The question for ZrMo2 (cubic Laves) is at which biaxial strain in the (001) plane its strain normal to the plane reaches −2.72 %, within 0.30 %. We answer it with PET-OMat-S calculations in UPET. The available settings are -2.4, -1.2, +1.2 and +2.4 %, and any answer must come from this list.

The search begins at −1.2 %, with a result of 1.48 %. Our current value was too high. Physics helps here: a crystal that is stretched in a plane usually gets thinner across it. That fixes the side of the next setting, +2.4 %, and the run there gave −2.83 %. The value is within the tolerance, and we stopped the search at this point, after two runs in total. Interpolated between the calculated points, the value −2.72 % is reached at roughly +2.31 %.